Among 15 crystals of space group R-3m, we seek one whose mean nearest-neighbour distance is 2.46 Å, to within 0.03 Å. Each candidate is calculated in turn with vdW-DF-cx, using SIESTA 5.4.2.

The table below gives the mean atomic mass of every candidate, which is known beforehand.

| candidate | mean atomic mass (u) |
|---|---|
| GaInSb2 | 107.0 |
| Li2TaCo3O8 | 35.7 |
| PbSnS2 | 97.5 |
| K2PbBi3 | 152.1 |
| Li4PCl | 15.7 |
| GaInBi2 | 150.6 |
| GaInAs2 | 83.6 |
| AgBiSe2 | 118.7 |
| GaInP2 | 61.6 |
| ZnNi | 62.0 |
| NaBiSe2 | 97.5 |
| Zr2HfTa2N5 | 79.3 |
| TaS2 | 81.7 |
| Hf3TaN4 | 96.6 |
| LaIr3 | 178.9 |

Among crystals of space group R-3m, a higher mean atomic mass has mostly gone together with a larger mean nearest-neighbour distance in earlier results. We use this tendency to choose among the candidates.

The first calculation, for GaInAs2, yields a mean nearest-neighbour distance of 2.74 Å.

This is too high, so a crystal with a lower mean atomic mass is taken next: GaInP2, with a mean atomic mass of 61.6 u. It gives 2.64 Å.

From a linear estimate based on the last two results, the target should lie at a mean atomic mass of about 22.0 u. The nearest candidate left is Li4PCl (15.7 u), which gives 2.47 Å.

The value is within the tolerance of the target, and this crystal is the one sought.